From a set of 12 crystals of space group R3m that contain arsenic, a crystal with a density of 5.52 g/cm³ (tolerance 0.06 g/cm³) is sought. The calculations are carried out with SevenNet-l3i5 in SevenNet, for one candidate at a time. The mean atomic mass of each candidate is already known and is listed below.

```
candidate    mean atomic mass (u)
AlGa6As4P3                   59.9
Al4SbAsP2                    45.8
AlInBiAs                    106.4
Al4GaAs5                     55.2
AlGa2In2As5                  77.1
GaBAs2                       57.6
MgSnAs2                      73.2
Al3In2As3P2                  59.7
Ga4Sb2AsP                    78.5
Ca3AsPO8                     27.2
In5As2P3                     81.7
In4SbAs2P                    95.2
```

Earlier results for crystals of space group R3m that contain arsenic show that those with a higher mean atomic mass mostly have a higher density. This trend guides the choice of the next candidate.

The search begins with Al4SbAsP2, for which the calculated density is 3.23 g/cm³. Too low. The search turns to AlInBiAs, whose mean atomic mass of 106.4 u is higher, and finds 5.54 g/cm³. This crystal therefore meets the target of 5.52 g/cm³ within the tolerance and is the one sought.